## Target minimum direct gap for BaAgSeF (P4/nmm): a search over strain along [100] under uniaxial stress

At which strain along [100] under uniaxial stress does the minimum direct gap of BaAgSeF (P4/nmm) come to 1.301 eV, within 0.004 eV? Calculations with PBEsol, run in SIESTA, are used to settle this. Calculations are limited to a fixed set of settings, namely 0, +1, +2 and +3 %.

A first calculation at 0 % yields 1.387 eV.

With the starting setting at the edge of what is available and its result above the target, the search can only proceed in one direction. It moves to +1 %, where the calculation returns 1.359 eV.

Following a straight line through the previous two runs, the target should lie near +3.1 %. The nearest setting that can be used is +3 %, and it yields 1.299 eV.

Since the result falls inside the tolerance, the search is complete after three runs.